Searching crystals that contain indium for a chosen minimum direct gap

The question here is which of 9 crystals that contain indium has a minimum direct gap of 0.586 eV, within 0.030 eV. The minimum direct gap is calculated one candidate at a time with PBE+D3(BJ) in CP2K. Earlier calculations give the mean nearest-neighbour distance for every candidate, as shown in the following table.

| candidate | structure | mean nearest-neighbour distance (Å) |
|---|---|---|
| GaIn2AsP2 | Imm2 | 2.4511 |
| InAlSb2 | R3m | 2.7090 |
| Ga2InN3 | I-4m2 | 2.0092 |
| Ga3InAs2P2 | Amm2 | 2.4285 |
| Al3InN4 | P3m1 | 1.9126 |
| AlIn2P3 | P3m1 | 2.4504 |
| GaInS3 | R-3 | 2.4457 |
| InAg7O4 | P2/m | 2.1101 |
| AlGaInAs3 | Cm | 2.4872 |

Among crystals that contain indium, the minimum direct gap has mostly been found to decrease as the mean nearest-neighbour distance becomes larger in earlier results, so this helped decide which candidate to try next.

The first calculation is for GaIn2AsP2 and gives 0.458 eV. The result lies below the target, so Ga3InAs2P2 is tried next, as its mean nearest-neighbour distance is smaller (2.4285 Å). It gives 0.418 eV. The result for Ga3InAs2P2 does not follow the rule of thumb and lies further from the target. This means that other things besides the mean nearest-neighbour distance play a part, and the search goes on. Since the result is below the target, a crystal with a smaller mean nearest-neighbour distance is chosen next. This is Ga2InN3, whose mean nearest-neighbour distance is 2.0092 Å, and it gives 0.575 eV. The search is complete: Ga2InN3 gives 0.575 eV, after three runs in total.